At which strain along [110] under uniaxial stress does InAs (zinc blende) have a volume per atom of 27.80 Å³, to within 0.02 Å³? We address this with LDA calculations in SIESTA 5.4.2. The set of possible settings was limited to 0, +0.8, +1.6 and +2.4 %.

The starting point is 0 %. It gives 27.67 Å³. The value obtained so far is too low. Since stretching a crystal usually gives it more volume, the search moves to +1.6 %. This run gives 27.85 Å³. Fitting a straight line to the last two runs points to about +1.16 %. We take +0.8 % as the nearest option. The result is 27.77 Å³. The search ends without a match. The target of 27.80 Å³ lies between the results for +0.8 % and +1.6 %. Neither result is within the tolerance. The best available setting is +0.8 %, which gives 27.77 Å³. Linear interpolation places the target near +1.10 %.